This entry looks for a minimum direct gap of 1.693 eV, to within 0.200 eV, among 13 films with (0001) faces, calculating one candidate at a time with PBEsol in VASP 6.6.1.

Mean nearest-neighbour distances for each candidate, from earlier calculations:

<table>
<tr><th>candidate</th><th>crystal structure</th><th>film</th><th>mean nearest-neighbour distance (Å)</th></tr>
<tr><td>CO2(0001)</td><td>P3_121</td><td>4.6 Å</td><td>1.29</td></tr>
<tr><td>Al2O3(0001)</td><td>–</td><td>11 Å, Al at the surface</td><td>1.81</td></tr>
<tr><td>La2O3(0001)</td><td>P-3m1</td><td>6.0 Å</td><td>2.41</td></tr>
<tr><td>MgSnO3(0001)</td><td>R-3</td><td>9.4 Å</td><td>1.99</td></tr>
<tr><td>YIn3O6(0001)</td><td>–</td><td>10 Å, Y at the surface</td><td>2.10</td></tr>
<tr><td>In2O3(0001)</td><td>–</td><td>10 Å, In at the surface</td><td>2.08</td></tr>
<tr><td>CaCd2Sb2(0001)</td><td>–</td><td>8 Å, Cd at the surface</td><td>2.85</td></tr>
<tr><td>Al8In2O15(0001)</td><td>–</td><td>11 Å, In at the surface</td><td>1.84</td></tr>
<tr><td>Te(0001)</td><td>–</td><td>12 Å, Te at the surface</td><td>3.05</td></tr>
<tr><td>Si3N4(0001)</td><td>–</td><td>7 Å, N at the surface</td><td>1.68</td></tr>
<tr><td>Y2O3(0001)</td><td>–</td><td>10 Å, Y at the surface</td><td>2.16</td></tr>
<tr><td>Si2SO3(0001)</td><td>–</td><td>7 Å, S at the surface</td><td>1.67</td></tr>
<tr><td>Bi2O3(0001)</td><td>R-3c</td><td>4.6 Å</td><td>2.15</td></tr>
</table>

Within films with (0001) faces, earlier results mostly pair a larger mean nearest-neighbour distance with a smaller minimum direct gap. The selection follows this.

Starting with Al2O3(0001), the result is 4.876 eV. The result lies above the target, so the search moves to a larger mean nearest-neighbour distance. CaCd2Sb2(0001), at 2.85 Å, gives 0.665 eV. The two most recent results, joined by a straight line, point to a mean nearest-neighbour distance of roughly 2.60 Å. La2O3(0001), with 2.41 Å, is the nearest remaining candidate, and its calculation gave 4.057 eV. Ending the search at this point. The runs made so far, read together with the search rule, place the mean nearest-neighbour distance of the wanted crystal between 2.41 Å and 2.85 Å. No candidate left untried has a mean nearest-neighbour distance in that interval. The nearest we came was CaCd2Sb2(0001)'s value of 0.665 eV.